The question is at which strain along [110] under uniaxial stress the maximum zone-centre phonon frequency without LO shift of AlCo (CsCl type) reaches 373 cm⁻¹, to within 1 cm⁻¹. Calculations with LAMMPS 22 Jul 2025 at the EAM level are used to answer it. Calculations are, however, available only at 0, +0.75, +1.5 and +2.25 %, so the answer must be drawn from these settings alone.

The calculation at +0.75 % returns 378 cm⁻¹. As the value is above the target and the direction is not yet known, a second point is taken at +2.25 %, giving 387 cm⁻¹.

Drawing a straight line through the two most recent results, one expects the target at roughly -0.08 %. At 0 %, the nearest available setting, the value is 373 cm⁻¹. The result lies within the tolerance, so no further runs are needed.